We search among 8 crystals of space group P4mm for one with a net spin moment per atom of 0.809 μB within 0.030 μB, computing one candidate at a time with LDA in CP2K 2026.2. The structures come from a prior relaxation with PBE.

The following table gives the density of states near the Fermi level of the candidates, as obtained in earlier calculations.

| candidate | DOS within 0.2 eV of the Fermi level (states/eV per atom) |
|---|---|
| Co2SeI2O | 0.94 |
| MnBiO3 | 0.16 |
| Sc2V2SiGe | 1.13 |
| Mn2Al2GaGe | 0.36 |
| V2SeI2O | 0.99 |
| VBiO3 | 0.46 |
| TiAlNiCu | 0.93 |
| Mn3GaFe3Ge | 0.93 |

Among crystals of space group P4mm, a higher density of states near the Fermi level has mostly gone together with a smaller net spin moment per atom in earlier results, and the search makes use of this.

The first candidate is VBiO3, and its net spin moment per atom comes out as 0.359 μB.

The result lies below the target. We move to a lower density of states near the Fermi level and choose MnBiO3 (0.16 states/eV per atom), which yields 0.791 μB.

The value meets the target of 0.809 μB within the tolerance, so this crystal is the one we want.